The in-plane stress of CaZn2P2 (P-3m1) as a function of biaxial strain in the (11-20) plane

My aim in this section is to find the biaxial strain in the (11-20) plane at which CaZn2P2 (P-3m1) attains an in-plane stress of 2.3 GPa, to within 0.2 GPa. The calculations were done with PBE+D3, using SIESTA 5.4.2. The available data are limited to the settings -1.5, -0.75, +0.75 and +1.5 %.

At +0.75 %, the starting point, the result is 1.2 GPa. It is known that more stretching needs more tensile stress. With the current value too low, this points me towards +1.5 %, where the result is 2.3 GPa. The result falls within the tolerance, and two runs were enough to reach it.